Task: among 9 crystals that contain indium, find one with a mean nearest-neighbour distance of 2.5248 Å, within 0.0400 Å. Method: PBE. Program: the unnamed code. One candidate per run.

Each candidate's mean atomic mass is already available:

```
candidate	mean atomic mass (u)
YScInN3 (Imm2)	48
GaIn3O6 (R3)	51
AlIn3Sb2P2 (Amm2)	85
LiInSnO4 (Pmc2_1)	43
Sr2InCu3O7 (Pmmm)	46
InBi (zinc blende)	162
InSb (rock salt)	118
YInN2 (Imm2)	58
AlIn6 (C2/m)	102
```

The choice uses a trend seen before in crystals that contain indium. Crystals of this kind with a higher mean atomic mass mostly have a larger mean nearest-neighbour distance.

Start with GaIn3O6. The run gives 2.0742 Å.

Too low. So the next candidate has a higher mean atomic mass. This is AlIn3Sb2P2, at 85 u. Result: 2.5952 Å.

Above the target. Next candidate: YInN2, with a lower mean atomic mass of 58 u. Result: 2.3550 Å.

Search ended. Based on the results so far and the search rule, the wanted crystal should have a mean atomic mass between 58 u and 85 u. No untried candidate lies in this range. The closest result was that of AlIn3Sb2P2, with 2.5952 Å.